**Finding a match for a given band gap in crystals of space group Pa-3**

Which of these 11 crystals of space group Pa-3 has a band gap of 0.619 eV, within 0.100 eV? We calculate the band gap one candidate at a time, using WC in FLEUR MaX-R8.1. Structures were not relaxed in these runs. They had been relaxed earlier with r2SCAN. The table lists the known mean atomic mass of each candidate.

```
candidate  mean atomic mass (u)
ZnO2                         32
SiO2                         20
RuS2                         55
SnO2                         50
PdAs2                        85
RuO2                         44
MgH2                          9
NbO2                         42
IrO2                         75
PtBi2                       204
MgTe2                        93
```

The choice follows a trend seen in earlier results. For crystals of space group Pa-3, those with a higher mean atomic mass mostly have a smaller band gap.

Run 1 is PtBi2. The band gap comes out at 0.000 eV. Below target. Next candidate: PdAs2, whose mean atomic mass is lower at 85 u. Result: 0.000 eV. The result is below target. We move to a lower mean atomic mass and pick RuS2 (55 u). Result: 0.688 eV. That matches the target of 0.619 eV. This is the crystal sought.